The task is to find, among 14 crystals of four elements, one whose minimum direct gap is 0.983 eV within 0.200 eV. Calculations use mBJ in VASP, one crystal at a time. Before these calculations, each structure was relaxed with PBE. Each candidate's mean atomic mass is known beforehand, as listed below.

```
candidate   structure  mean atomic mass (u)
Y2Sc3Ga2N7       Imm2                    39
MgTi2ZnO6          R3                    28
Ba2YNbO6        Fm-3m                    55
TaSn2BiO6        Pmm2                    72
Li16Sb2N8O        R-3                    18
CdHgSeS          P3m1                   106
TiSnPb2O6        P4mm                    68
YAgSO           I-4m2                    61
TiBe2GeO6          R3                    23
Mg2SiGeO6          Cm                    25
CdHg4Te4S        Imm2                   146
Cd2HgSeS2        P3m1                    95
Al2SiGeO7          Cm                    24
Li2BiSbO4        Pmma                    51
```

Guide for crystals of four elements, from earlier results: a higher mean atomic mass mostly comes with a smaller minimum direct gap.

The search starts with MgTi2ZnO6, which gives 3.933 eV.

That is too high, so a crystal with a higher mean atomic mass is next: CdHgSeS, at 106 u. It gives 0.794 eV.

This crystal is the one looked for, found after two runs.